Worked example: the biaxial strain in the (0001) plane at which W4SeS7 (R3m) reaches a given mean nearest-neighbour distance

Here the biaxial strain in the (0001) plane is varied until the mean nearest-neighbour distance of W4SeS7 (R3m) lies within 0.0006 Å of 2.4139 Å. Every run uses PBE+D3(BJ) and the program GPAW 26.7.0. We are restricted to the settings -1, -0.5, 0, +0.5 and +1 %, since runs are possible at these and at no others.

The opening run is made at 0 %, and it returns 2.4182 Å. Our value is too high at this stage. Since stretching a crystal usually moves its atoms apart, the next setting to try is −0.5 %, and it gives 2.4151 Å. We moved in the right direction but fell short, and the next run is therefore at −1 %. It yields 2.4120 Å. No available setting meets the tolerance. The target, 2.4139 Å, falls between the results at the neighbouring settings −1 % and −0.5 %, and the nearer of them is −0.5 %, giving 2.4151 Å. Interpolating linearly between the two, we would reach the target at roughly −0.69 %.